Tuning the density of AlB3N4 (Pmm2) by pressure

This section determines the pressure at which the density of AlB3N4 (Pmm2) reaches 2.552 g/cm³, within 0.007 g/cm³, using LDA calculations in CP2K. Calculations are available only at the settings 0, 0.5, 1 and 2 GPa.

The opening run is made at 0 GPa and gives 2.481 g/cm³.
The value obtained so far is too low. Since pressure raises the density, the next run uses 1 GPa, which gives 2.557 g/cm³.
This value lies within the tolerance of the target, so the search stops here.